Objective: find the biaxial strain in the (0001) plane at which the mean nearest-neighbour distance of WS2 (P6_3/mmc) reaches 2.400 Å within 0.002 Å. Each run is a PBE+D3(BJ) calculation in VASP. Runs are available only at the following settings: -2.4, -1.2, 0, +1.2 and +2.4 %.

Run 1, at 0 %: 2.407 Å.
Because stretching a crystal usually moves its atoms apart, and the value obtained so far is too high, the search moves to −1.2 %. This run gives 2.400 Å.
This is within the tolerance, and the search ends.